Screening crystals that contain bismuth by band gap

The runs below search 9 crystals that contain bismuth for one with a band gap of 0.944 eV, within 0.100 eV. Candidates are taken in turn, and each is calculated with WC in Quantum ESPRESSO 7.5. The geometries come from an earlier relaxation with r2SCAN and were kept as they were for the present calculations. For every candidate, the mean atomic mass is known in advance and is listed in the following table.

```
candidate   structure  mean atomic mass (u)
LaAl2BiO6      P4/mmm                  49.8
Ca2TaBiO6        Amm2                  56.6
Ca4InBi          P4mm                  80.7
La2BiO2        I4/mmm                 103.8
ScBiO3           R-3c                  60.4
Sc2AlBiO6       P-6m2                  42.2
InNi4Bi         P-6m2                  93.1
Al3GaBiAs3        R3m                  73.1
BiSbO4           Cmmm                  65.8
```

Since earlier results for crystals that contain bismuth show that those with a higher mean atomic mass mostly have a smaller band gap, the mean atomic mass served as a guide in choosing the next candidate.

For Al3GaBiAs3, the first crystal tried, the result is 0.000 eV. Since the value lies below the target, the search moves to a lower mean atomic mass and takes ScBiO3 (60.4 u), which yields 1.942 eV. According to a linear estimate based on the last two results, a mean atomic mass of about 66.9 u should meet the target. Of the remaining candidates, BiSbO4 lies closest at 65.8 u, and the calculation returns 0.932 eV. This crystal is therefore the one the search was looking for, found after three runs.